At what biaxial strain in the (001) plane does the volume per atom of Pt8Si3Ge (P2/m) come to 15.65 Å³, within 0.01 Å³? I answered this with PBEsol calculations in the unnamed plane-wave code. Because the available runs cover just -0.5, 0, +0.5 and +1 %, the question can only be answered to the resolution of these settings.

I started at 0 %, which gives 15.57 Å³.

It is known that stretching a crystal usually gives it more volume. As the result up to this point was too low, this pointed towards +1 %, which gave 15.73 Å³.

A straight line through the last two runs reaches the target at about +0.50 %. The nearest available setting is +0.5 %, which gives 15.65 Å³.

This is within the tolerance, so the search ended here.

The following table brings together all of the runs, listed in the order they were completed.

```json
[
  {"strain (%)": 0, "volume per atom (Å³)": 15.57},
  {"strain (%)": 1, "volume per atom (Å³)": 15.73},
  {"strain (%)": 0.5, "volume per atom (Å³)": 15.65}
]
```